Calculations with G0W0@PBEsol in VASP are carried out at several values of the strain along [11-20] under uniaxial stress until the band gap of AlGa2InS6 (R3) lies within 0.007 eV of 1.892 eV. The crystal structures had previously been relaxed with LDA. Calculations are available at the following settings only: -1.5, 0, +1.5 and +3 %.

The initial run is made at 0 % and gives 1.955 eV. The value exceeds the target. As one run does not reveal the direction, +1.5 % is tried next, giving 1.891 eV. The result meets the target within the tolerance, and the search stops here, after two runs.